Target: a band gap of 4.8 eV, within 0.1 eV. Candidates: 13 crystals that contain zinc. I calculate them one by one with PBE0@PBE, in GPAW. All structures had been relaxed with PBE first. Each candidate with its known mean atomic mass:

| candidate | structure | mean atomic mass (u) |
|---|---|---|
| ZnSnF6 | Pm | 37.26 |
| ZnCd2SeS2 | P3m1 | 72.22 |
| CaZnPt3O8 | R3m | 62.98 |
| ZnSn5Se5S | Pm | 90.49 |
| MgZnCd2Se2S2 | Fmm2 | 67.07 |
| ZnSiO3 | C2/m | 28.29 |
| HfZnO3 | R3c | 58.37 |
| K2Zn3P2I2 | Ima2 | 65.56 |
| Zn3CdSeS3 | Cm | 60.46 |
| Zn3CdTe2SeS | Cm | 84.35 |
| MgZnHgTe3 | P3m1 | 112.18 |
| ZnS | zinc blende | 48.72 |
| ZnPbO2 | P3_121 | 76.14 |

My choice follows earlier results for crystals that contain zinc, in which the band gap is mostly smaller where the mean atomic mass is higher. I begin with Zn3CdSeS3 and get a band gap of 3.2 eV. Too low a result was obtained, and the next candidate, ZnSnF6, was picked for its lower mean atomic mass of 37.26 u. Its result is 4.7 eV. ZnSnF6 reaches 4.7 eV, close enough to 4.8 eV, after two runs.